We look for a maximum zone-centre phonon frequency without LO shift of 785.03 cm⁻¹, within 10.00 cm⁻¹, among 13 crystals of space group P-6 that contain nitrogen. Each candidate is calculated separately. The method is MACE-MPA-0, the program MACE.

Earlier calculations give the volume per atom of each candidate. The table below lists them.

| candidate | volume per atom (Å³) |
|---|---|
| TaMoN2 | 10.935 |
| TaWMoN3 | 10.794 |
| Ta2WN3 | 10.817 |
| Si3Pb3N8 | 14.442 |
| Ti3Si3N8 | 12.101 |
| V3Al3N8 | 12.837 |
| NbRuN2 | 11.003 |
| VRuN2 | 9.774 |
| Hf2Ti3CrN6 | 11.119 |
| TaCrN2 | 9.951 |
| Ta2MoN3 | 10.955 |
| TaNb5N6 | 11.497 |
| TaNbCN | 11.817 |

The volume per atom helps us here. In earlier results for crystals of space group P-6 that contain nitrogen, crystals with a larger volume per atom mostly also had a higher maximum zone-centre phonon frequency without LO shift.

1. First we calculate Ta2MoN3. Its maximum zone-centre phonon frequency without LO shift is 467.37 cm⁻¹.
2. The result is too low. A crystal with a larger volume per atom should help. We choose Si3Pb3N8, at 14.442 Å³, and get 790.87 cm⁻¹.

It is within the tolerance, so the search ends with this crystal.